# Tuning the maximum zone-centre phonon frequency without LO shift of Ga2In2Se3S (P3m1) through the biaxial strain in the (0001) plane

This part of the report searches for the biaxial strain in the (0001) plane that gives Ga2In2Se3S (P3m1) a maximum zone-centre phonon frequency without LO shift of 287.30 cm⁻¹, within 1.00 cm⁻¹, based on calculations with PBE+D3(BJ) in the unnamed code. Only the settings 0, +1.5, +3 and +4.5 % were available for the runs.

The search begins at +3 %, where the result is 268.25 cm⁻¹. Since the value is too low and a single run cannot tell which direction to move in, a second run at 0 % was needed, and it gives 286.75 cm⁻¹. This value is sufficiently close to the target, and so no further runs were needed.